Finding the crystal among crystals of space group P-3m1 with the wanted elastic constant C33

Among 8 crystals of space group P-3m1, we are looking for an elastic constant C33 of 300.70 GPa, within 20.00 GPa, calculating one candidate after another with RPBE in SIESTA. Here is the volume per atom of every candidate, as found in earlier calculations.

```
candidate,volume per atom (Å³)
TiMoN2,10.1
ScGaCu2O4,12.7
CdPb2Te3,34.7
Lu2Mg9Sc,24.7
CdPb2S3,26.0
CdPb2Se3,29.3
HfMoN2,11.2
GaInCu2O4,13.4
```

We lean on earlier results for crystals of space group P-3m1, in which a larger volume per atom mostly goes together with a lower elastic constant C33. First up is CdPb2Te3, with an elastic constant C33 of 54.72 GPa. The value is too low, so we went for CdPb2S3, which has a smaller volume per atom of 26.0 Å³. It gives 84.26 GPa. Since we fell short, the next candidate is GaInCu2O4, whose volume per atom is smaller at 13.4 Å³. It comes out at 311.48 GPa. That matches the target of 300.70 GPa, so this crystal is our answer and the search is done.